# The density of AgAuB2C2 (P-3m1) as a function of biaxial strain in the (0001) plane

Calculations with rev-vdW-DF2 in VASP 6.6.1 were used to determine the biaxial strain in the (0001) plane for which AgAuB2C2 (P-3m1) reaches a density of 8.93 g/cm³, within 0.02 g/cm³. The available runs are restricted to -3, -2, -1 and 0 %, and intermediate settings were not computed.

The first run, at 0 %, gives 8.73 g/cm³. Given that stretching a crystal usually lowers its density, a value that is too low points toward -1 %, and the run there gave 8.82 g/cm³. A straight line through the last two runs reaches the target at about -2.2 %. The nearest available setting is -2 %, which gives 8.93 g/cm³. This is within the tolerance, which ends the search after three runs.

A complete list of these runs, in the order in which they were made, is given in the table that follows.

```
strain (%)  density (g/cm³)
0                      8.73
-1                     8.82
-2                     8.93
```